**Finding the strain along [111] under uniaxial stress that gives CaSe (rock salt) the volume per atom we want**

At what strain along [111] under uniaxial stress does the volume per atom of CaSe (rock salt) reach 24.748 Å³, to within 0.020 Å³? In this example we answer that question with LDA calculations in CP2K. Each calculation has to use one of the settings listed here: -1.2, 0, +1.2 and +2.4 %.

At 0 %, the first run comes out at 24.604 Å³. So far the value is too low. Since stretching a crystal usually gives it more volume, the next setting to try is +2.4 %, which gives 24.884 Å³.

Using a linear estimate based on the last two runs, the target should lie at about +1.2 %. We try +1.2 %, the nearest available setting, which gives 24.742 Å³. This lies within the tolerance, so the search is finished after three runs.